Calculations with PBEsol in GPAW are used to find the biaxial strain in the (010) plane at which Pt2SiGe (P2_1/m) has a mean nearest-neighbour distance of 2.4534 Å, to within 0.0010 Å. No settings other than -1.5, 0, +1.5 and +3 % were considered in the runs.

The first calculation, at 0 %, results in 2.4448 Å. It is known that stretching a crystal usually moves its atoms apart. As the current value is too low, +1.5 % is run next and gives 2.4539 Å.

The target of 2.4534 Å is met within the tolerance, and the search is stopped. An interpolation between the runs gives about +1.42 % as the setting for exactly 2.4534 Å.